**Finding the pressure that gives Cu2Se (Pn-3m) its target effective electron mass**

This search fixes the pressure for which Cu2Se (Pn-3m) reaches an effective electron mass of 0.225 mₑ, give or take 0.004 mₑ. Calculations: PBEsol, VASP. We can run the calculations only at 0, 1.5, 3 and 4.5 GPa.

We begin with 1.5 GPa, which yields 0.246 mₑ.

Above target, direction unknown. Second run at 4.5 GPa: 0.226 mₑ. This is within the tolerance, so the search stops here.